Using VASP 6.6.1 and r2SCAN, we sought the strain along a shortest lattice vector under uniaxial stress at which the band gap of WMoO6 (single layer) comes to 1.29 eV, with a tolerance of 0.02 eV. The geometries come from an earlier PBE relaxation. Runs are available only at -2.4, -1.2, 0, +1.2 and +2.4 %.

A first calculation at 0 % yields 1.52 eV.
Since the value is too high and one run leaves the direction open, we test +2.4 % and get 1.28 eV.
This lies close enough to the target of 1.29 eV, and the search is complete after two runs.